### Setting the lattice parameter c of Si4Ge2PbC3 (R3m) through the pressure

For Si4Ge2PbC3 (R3m), find the pressure that gives a lattice parameter c of 52.019 Å, within 0.080 Å. Method r2SCAN+rVV10, program VASP 6.6.1. Runs are possible only at 0, 2, 4, 6 and 8 GPa.

First run at 0 GPa: 52.619 Å.
Because pressure usually shortens the lattice parameters and the current value is too high, 2 GPa is tried next. It gives 52.038 Å.
The target of 52.019 Å is met within tolerance, so the search stops here.